Target for this search: a minimum direct gap of 4.6 eV for SiGeO4 (Cmmm), within 0.1 eV, set by choosing the biaxial strain in the (100) plane. The runs are done with GLLB-SC in GPAW. The crystal structures used here had been relaxed beforehand with PBE. At present, the calculations can be carried out at -1, -0.5, 0, +0.5 and +1 % only.

At 0 %, the first result is 4.9 eV. Next comes +1 %, because the value is too high and one run alone does not tell which way to go. This gives 4.6 eV. This lies within the tolerance, so the search ends here.